I wanted to find out which of 10 crystals of space group P3m1 had a minimum optical phonon frequency of 73 cm⁻¹, within 5 cm⁻¹. The candidates were calculated one at a time with PBEsol in VASP 6.6.1. Before the search, the volume per atom of each candidate was collected from earlier calculations:

| candidate | volume per atom (Å³) |
|---|---|
| Ag2ICl | 29.412 |
| Pt2Te2SeS | 20.990 |
| AlWCN | 11.751 |
| TiWC | 12.313 |
| ZnSnSeS | 25.134 |
| MgCd2Te3 | 33.940 |
| Ga3P2N | 17.092 |
| Hf2NbC2N | 11.569 |
| YGa3N4 | 12.857 |
| Cd6TeS5 | 26.222 |

For crystals of space group P3m1, earlier results had shown that a larger volume per atom mostly went with a lower minimum optical phonon frequency. The next candidate was chosen with this in mind.

For the first candidate, TiWC, the minimum optical phonon frequency was 186 cm⁻¹.

This was too high, so a crystal with a larger volume per atom was chosen next: Ag2ICl, whose volume per atom was 29.412 Å³. It gave 17 cm⁻¹.

A linear estimate based on the last two results gave a volume per atom of about 23.746 Å³. The closest remaining candidate, ZnSnSeS at 25.134 Å³, gave 34 cm⁻¹.

The last two results, joined by a straight line, pointed to a volume per atom of about 15.320 Å³. The next candidate was therefore Ga3P2N, with 17.092 Å³, and it gave 70 cm⁻¹.

This was the crystal that was being looked for, so the search ended.